**Finding the share of Ti replaced by Hf that gives Ti2SiGe (Pmmm) a target lattice parameter a**

At which share of Ti replaced by Hf does the lattice parameter a of Ti2SiGe (Pmmm) come to 3.631 Å, within 0.010 Å? This is determined here with PBEsol calculations carried out in VASP. For this question, the available settings are 0, 25, 50, 75 and 100 %. Runs at any setting in between cannot be made.

Starting at 100 %, the calculation returns 3.883 Å.
The search began at one of the two extreme settings, and the value obtained there was too high. This leaves only the settings on a single side as options, and 50 % was run next. It gave 3.747 Å.
Drawing a straight line through the last two runs places the target near 7 %. The closest setting that can be used is 0 %, and there the result is 3.635 Å.
With this result the target of 3.631 Å is met within the tolerance, and the search ends.